The search covers 13 crystals of three elements. Target: a transverse speed of sound of 2.065 km/s, within 0.100 km/s. Each candidate is calculated in turn, with PET-OMAD-S in UPET 0.3.1.

Known values of the volume per atom, from earlier calculations, are as follows:

| candidate | volume per atom (Å³) |
|---|---|
| TiVRe (Imma) | 15.082 |
| Si2Ge3Sn3 (Pmm2) | 26.187 |
| SrGa2Pt3 (P6/mmm) | 18.029 |
| Ga3AsP2 (Imm2) | 20.923 |
| Li7NbO6 (R3) | 9.152 |
| NaSrAs (half-Heusler) | 30.422 |
| Hf2SiC (P4/mmm) | 15.455 |
| Nb5CN4 (R-3m) | 10.634 |
| CdPtF6 (R-3) | 13.969 |
| Cd2SeS (Cm) | 26.398 |
| TiZnIr2 (P4/mmm) | 13.894 |
| Sc4AlN5 (Immm) | 10.616 |
| RbTlO2 (R-3m) | 16.620 |

For crystals of three elements, volume per atom and transverse speed of sound tend to move in opposite directions. Earlier results show a larger volume per atom mostly paired with a lower transverse speed of sound. This steers the choice.

The opening candidate, CdPtF6, yields 1.524 km/s.

The result falls short of the target. So the search moves to a smaller volume per atom, picking Nb5CN4 (10.634 Å³). The result is 4.104 km/s.

Linear estimate for the volume per atom: about 13.270 Å³. Nearest remaining candidate: TiZnIr2, at 13.894 Å³. Result: 2.189 km/s.

The search is complete, with three runs made in total. It did not find the wanted crystal. Its volume per atom should be between 13.894 Å³ and 13.969 Å³, judging by the results and the search rule. The untried candidates all lie outside that range. TiZnIr2's result of 2.189 km/s was the closest.